Using GPAW with PBEsol, we go through 9 crystals that contain ruthenium, one at a time, to find a formation energy of −0.418 eV/atom within 0.040 eV/atom. The table below gives the known mean atomic mass of each candidate.

```
candidate,mean atomic mass (u)
Co2Ni3RuSi3 (Amm2),53.25
CaRu2PbO6 (I-42m),54.54
CoRuSn2 (P6/mmm),99.36
Ru2Si (Pnma),76.74
ZrTiRuN3 (P3m1),47.03
Co2NiRuSi8 (Cm),41.86
Ru2W3Mo (Amm2),141.60
MnNiPtRu (Pmmm),102.45
Ti2Nb2Co3Ru (Fmmm),69.93
```

For crystals that contain ruthenium, earlier results suggest a simple guide: a higher mean atomic mass usually comes with a higher formation energy.

Our first calculation is for CaRu2PbO6, and it gives a formation energy of −1.425 eV/atom. We need to go up, so we try a higher mean atomic mass: MnNiPtRu at 102.45 u, which gives −0.051 eV/atom. Drawing a straight line through the two latest results suggests a mean atomic mass of about 89.65 u. The closest remaining candidate is CoRuSn2 (99.36 u), which gives −0.054 eV/atom. With the result above the target, the next choice is Ru2Si, which has a lower mean atomic mass of 76.74 u. Its result is −0.414 eV/atom. That meets the target of −0.418 eV/atom, and this crystal is the one we were after.